The target is a shortest interatomic distance of 1.750 Å for SiO2 (rutile), with a tolerance of 0.001 Å, and the setting to be varied is the pressure. The calculations are done with r2SCAN in the unnamed plane-wave code. Only the settings -2, -1, 0, 0.9, 2.1, 3, 7, 9, 15, 22.5, 30, 50, 75 and 100 GPa are available for the runs.

As a starting point, a run at 2.1 GPa yields 1.758 Å. Pressure usually brings the atoms closer together, as is known from physics. With the current value too high, this fixes the side on which the next setting lies, and 30 GPa was therefore run. Its result was 1.729 Å.

A straight line through the last two results reaches the target at about 9.80 GPa. The nearest available setting is 9 GPa, which gives 1.750 Å. This is close enough to the target to end the search, which took three runs in total.